## Adjustment of biaxial strain in the (0001) plane to reach a chosen c-axis Drude plasma energy for PtSn (NiAs type)

Calculations with PBEsol in VASP 6.6.1 serve to establish the biaxial strain in the (0001) plane at which PtSn (NiAs type) attains a c-axis Drude plasma energy of 5.88 eV, within 0.01 eV. The available runs are restricted to the settings -3.6, -2.4, -1.2 and 0 %.

The first run, at 0 %, gives 5.73 eV. Because the initial run was made at the extreme setting and its value was too low, the search could continue in one direction only. At -1.2 % the value is 5.81 eV. A linear estimate from the last two runs places the target near -2.3 %. The closest setting available, -2.4 %, yields 5.89 eV. This meets the target within the tolerance, and the search is concluded.